Out of 11 zinc-doped crystals we seek one whose substitution energy is 6.608 eV to within 0.200 eV, computing the substitution energy for one candidate at a time with LDA in VASP 6.6.1. Before the search starts, the distance to the site's neighbours of the candidates is already available from earlier calculations. The values are collected here.

| candidate | crystal structure | defect | mean distance to neighbours (Å) |
|---|---|---|---|
| Ti3Hg | Cu3Au type | Zn-doped, cell of 32 atoms | 2.783 |
| CsAlO2 | Fd-3m | Zn-doped, cell of 32 atoms | 1.898 |
| LiAlO2 | R-3m | Zn-doped, cell of 64 atoms | 2.189 |
| Al2SbAs | R3m | Zn-doped, cell of 28 atoms | 2.503 |
| GaAlN2 | P3m1 | Zn-doped, cell of 36 atoms | 1.981 |
| CdTe | zinc blende | Zn-doped, cell of 32 atoms | 2.623 |
| GaBP2 | R3m | Zn-doped, cell of 28 atoms | 2.234 |
| ScAl5N6 | R3 | Zn-doped, cell of 48 atoms | 2.005 |
| AuPd | R-3m | Zn-doped, cell of 32 atoms | 2.750 |
| ScIn3O6 | R3 | Zn-doped, cell of 40 atoms | 2.109 |
| LaNiBN | P4/nmm | Zn-doped, cell of 32 atoms | 2.170 |

For zinc-doped crystals, earlier results suggest that the distance to the site's neighbours and the substitution energy mostly move in opposite directions. Candidates with a larger distance to the site's neighbours are therefore expected to have a lower substitution energy. The first candidate is Zn-doped ScAl5N6, with a substitution energy of 4.756 eV. The value is too low, so the search turns to a smaller distance to the site's neighbours: Zn-doped CsAlO2, at 1.898 Å, gives 6.617 eV. This value satisfies the tolerance, and the search among the crystals stops with this one.